This section searches for the biaxial strain in its plane that gives GaS (single layer) a band gap of 1.68 eV, with a tolerance of 0.05 eV. All runs use PBE, as implemented in PySCF 2.15.1. The available settings are limited to 0, +1.5, +3 and +4.5 %.

The first run, at 0 %, gives 2.35 eV. With the extreme setting already giving too high a value, only settings in one direction are left to test. Next is +3 %, with a result of 1.66 eV. The target value 1.68 eV is reached within the tolerance, which ends the search.